# In search of the right biaxial strain in the (001) plane: the in-plane stress of NiIrGe2 (Pmn2_1)

At which biaxial strain in the (001) plane does the in-plane stress of NiIrGe2 (Pmn2_1) reach −2.55 GPa, within 0.40 GPa? Calculations with PET-OMat-S in UPET are used to answer this question. Calculations are available only at the following settings: -2, -1, +1 and +2 %.

The search begins at −2 %, where the result is −4.50 GPa. It is well established that more stretching needs more tensile stress. As the current result was too low, the setting −1 % was the sensible next choice, and it returned −2.36 GPa. The result falls within the tolerance, which concludes the search. For exactly −2.55 GPa, interpolation between the runs gives a setting of about −1.09 %.